**Crystals that contain indium and the search for a wanted Fermi velocity**

Among 9 crystals that contain indium, we seek a Fermi velocity of 7.85 ×10⁵ m/s, allowing a deviation of 0.30 ×10⁵ m/s. Calculations with PBE in CP2K 2026.2 proceed one candidate at a time. A relaxation with PBEsol precedes these calculations and fixes the crystal structures.

For every candidate the mean atomic mass is already known. The table gives it.

```
candidate         mean atomic mass (u)
In2TeS (R-3m)                    97.32
InCu2Sn (P4/mmm)                 90.16
Al2InPt (P-3m1)                  90.97
InBSbAs (R3m)                    80.58
InAgAu2 (P3m1)                  154.16
InFeMo (I4mm)                    88.87
InFeCuMo (P4mm)                  82.54
InNiAuSn (P3m1)                 122.30
InAgAu2 (Pmm2)                  154.16
```

Within crystals that contain indium, a crystal with a higher mean atomic mass mostly also has a higher Fermi velocity, according to earlier results. The choice of the next candidate rests on this.

We take InAgAu2 (P3m1) first and obtain a Fermi velocity of 10.39 ×10⁵ m/s. We are above the target and move to InNiAuSn, whose mean atomic mass of 122.30 u is lower. This gives 7.70 ×10⁵ m/s. This crystal matches the target 7.85 ×10⁵ m/s and ends the search after two runs.